The search covers 11 crystals of space group P4/nmm, looking for a minimum direct gap of 1.02 eV give or take 0.10 eV. Each candidate is calculated in turn, with HSE06 in VASP. Geometries come from an earlier relaxation with r2SCAN.

Known in advance for every candidate is its mean atomic mass, given here.

| candidate | mean atomic mass (u) |
|---|---|
| LaCuSeO | 74.36 |
| RbMnBi | 116.46 |
| CsMnBi | 132.28 |
| CaHF | 20.03 |
| MgHF | 14.77 |
| KLaGeO4 | 44.95 |
| BaMnSbF | 83.26 |
| La2PN | 80.70 |
| MgAgP | 54.38 |
| BaCdPF | 74.93 |
| NaMnBi | 95.64 |

Earlier results for crystals of space group P4/nmm show that those with a higher mean atomic mass mostly have a smaller minimum direct gap. This guides the choice here, though the rule is drawn from crystals of space group P4/nmm only.

1. For BaCdPF, the first candidate, the minimum direct gap is 1.91 eV.
2. That is too high, so next comes a crystal with a higher mean atomic mass: NaMnBi, at 95.64 u. It gives 1.11 eV.

This is the crystal in question, and the search ends.